This search looked for the pressure that brought the volume per atom of CsOs2O6 (Fd-3m) to 13.452 Å³, with a tolerance of 0.050 Å³, using r2SCAN+D3(BJ)+SOC in the unnamed code. Calculations could be carried out only at 0, 3, 6, 9 and 12 GPa.

The search began at 9 GPa, which gave 13.689 Å³. Because pressure lowers the volume per atom, a result that was too high indicated which side to search next. The workflow ran 12 GPa and obtained 13.470 Å³. This value was accepted as within the tolerance, which ended the search.